At which pressure does the density of TaNbAl4Ni2 (Cm) reach 7.41 g/cm³, within 0.02 g/cm³? PBEsol calculations in VASP answer this. The set of possible settings consists of 0, 2.5, 5, 7.5 and 10 GPa and nothing in between.

A first run at 0 GPa returns 7.19 g/cm³.

The current result is too low. We use the fact that pressure raises the density and choose 5 GPa as the next setting. This run gives 7.41 g/cm³.

We accept this result, since it falls within the tolerance around the target 7.41 g/cm³. The search ends after two runs.